One candidate at a time, HSE06 calculations in VASP 6.6.1 are used to find which of 12 single layers reaches an electron affinity of 4.592 eV, to within 0.070 eV. The crystal structures had been relaxed beforehand with PBE. Earlier calculations give the band gap of all candidates. They are collected in the following table.

| candidate | band gap (eV) |
|---|---|
| NbIBrO | 1.956 |
| ZnSe | 0.916 |
| Hf2SeS3 | 1.702 |
| PbBi2Te4 | 1.443 |
| Bi6Te6SeS2 | 1.486 |
| MnPS3 | 1.969 |
| TiSeS | 1.136 |
| GePbO2 | 3.250 |
| WSe2 | 2.005 |
| GaAuBr4 | 1.766 |
| Hf4Se5S3 | 1.432 |
| GdYBr6 | 5.385 |

In earlier results for single layers, the electron affinity is mostly smaller where the band gap is larger. This was taken as a guide for the search among single layers.

Hf4Se5S3 is calculated first: 4.811 eV. Above target, hence a candidate with a larger band gap: Hf2SeS3 (band gap 1.702 eV) gives 4.882 eV. Contrary to expectation, Hf2SeS3 lies further from the target. So the band gap alone does not decide the outcome, and the search goes on. To bring the value down, WSe2 is calculated (band gap 2.005 eV, larger): 3.486 eV. From a straight line through the latest two points, a band gap of about 1.765 eV is expected. GaAuBr4 (1.766 eV) is calculated next: 4.527 eV. This crystal is the one sought, and the search ends here.